Finding a crystal with a given volume per atom among crystals of space group Pmn2_1 that contain palladium

Which of 16 crystals of space group Pmn2_1 that contain palladium has a volume per atom of 14.268 Å³, within 0.100 Å³? The volume per atom is calculated for one candidate at a time, with PET-MAD-S 1.6 in UPET 0.3.1.

Each candidate's mean atomic mass is known in advance. It is given below.

| candidate | mean atomic mass (u) |
|---|---|
| TiPdSi2 | 52.61 |
| NiPdSi2 | 55.32 |
| PdPtSi2 | 89.42 |
| TiAlPdAs | 64.05 |
| GaPd2Sb | 101.08 |
| Ag2PdSn | 110.22 |
| PdPtSiGe | 100.55 |
| InPd2As | 100.65 |
| ZrPdSi2 | 63.45 |
| Pd2SiGe | 78.39 |
| NiPdGe2 | 77.59 |
| NiPdSiGe | 66.46 |
| PdIrSi2 | 88.70 |
| Pd2GeSn | 101.05 |
| ZnAlPd4 | 86.34 |
| Pd2SiSn | 89.91 |

For crystals of space group Pmn2_1 that contain palladium, those with a higher mean atomic mass mostly have a larger volume per atom. This guides the choice. The first candidate is PdPtSiGe. Its volume per atom comes out as 15.576 Å³. This is too high, so we need a lower mean atomic mass. ZnAlPd4 has 86.34 u. Its result is 14.307 Å³. This crystal fits. The search stops here.